The share of Pb replaced by Sr at which PbF2 (fluorite) reaches a target Young's modulus

To find the share of Pb replaced by Sr giving PbF2 (fluorite) a Young's modulus of 71.01 GPa (tolerance 1.00 GPa), a series of PBEsol calculations was carried out in VASP. Results can only be obtained for 0, 25, 50, 75 and 100 %.

The initial calculation, at 50 %, returns 76.37 GPa. The value is above the target. One run alone does not indicate the direction, so a second is made at 100 %, giving 89.40 GPa. A straight line through the last two runs reaches the target at about 29 %. The nearest available setting is 25 %, which gives 70.59 GPa. This meets the target within the tolerance, so the search is complete after three runs.